### Finding a wanted volume per atom within crystals of two elements

Among 11 crystals of two elements, one with a volume per atom of 16.07 Å³, within 0.50 Å³, was sought. Candidates were calculated one after another with LDA+SOC in the unnamed plane-wave code. For all candidates, the mean atomic mass was known beforehand:

```
candidate    structure  mean atomic mass (u)
Y2O3             P-3m1                    45
InP        zinc blende                    73
ScTe         rock salt                    86
Zn3Al       Cu3Au type                    56
RuSi2         fluorite                    52
ScN          rock salt                    29
ScP          rock salt                    38
TaPd            P4/nmm                   144
SnC        zinc blende                    65
Y2S3             P-3m1                    55
CoSi2         fluorite                    38
```

Among crystals of two elements, a higher mean atomic mass had mostly gone with a larger volume per atom in earlier results. The search used this as a guide, within crystals of two elements only. Candidate 1, RuSi2, gave a volume per atom of 14.62 Å³. The result lay below the target. The next candidate, SnC, had a higher mean atomic mass (65 u) and gave 15.57 Å³. This crystal met the target, so the search stopped here.